This entry searches 13 crystals that contain zinc for one whose minimum direct gap is 1.208 eV to within 0.200 eV. Candidates are calculated one after another with G0W0@PBE, using VASP 6.6.1. The geometries are taken from an earlier relaxation carried out with PBE. For each candidate, the table gives the mean atomic mass, which is known in advance.

| candidate | mean atomic mass (u) |
|---|---|
| Zn3CdF8 (Pm-3m) | 38 |
| ZnS (zinc blende) | 49 |
| MgZnO2 (R-3m) | 30 |
| Zn3CdO4 (Cm) | 47 |
| Mg2ZnCdO4 (P3m1) | 36 |
| ZnCO3 (R-3c) | 25 |
| Mg3ZnO4 (Cmmm) | 25 |
| ZnSe (wurtzite) | 72 |
| MgZnCl4 (Cmmm) | 39 |
| MgZnCdO3 (Imm2) | 42 |
| Mg3ZnO4 (P3m1) | 25 |
| Zn2Cd2SeS3 (P3m1) | 66 |
| Zn2TeSe (P3m1) | 84 |

Among crystals that contain zinc, a higher mean atomic mass has generally gone together with a smaller minimum direct gap in earlier results, which helps to decide which candidate to try.

The calculation for Zn2Cd2SeS3, the first candidate, yields a minimum direct gap of 1.906 eV. The value is too high, which points to a higher mean atomic mass. The next choice, ZnSe at 72 u, yields 2.142 eV. Contrary to the rule of thumb, ZnSe took the result further from the target, which shows that the mean atomic mass does not decide the matter alone. The search goes on. Since the result lies above the target, the next candidate should have a higher mean atomic mass. The crystal Zn2TeSe, with 84 u, gives 1.212 eV. With this the result falls inside the tolerance, which identifies the crystal that was looked for.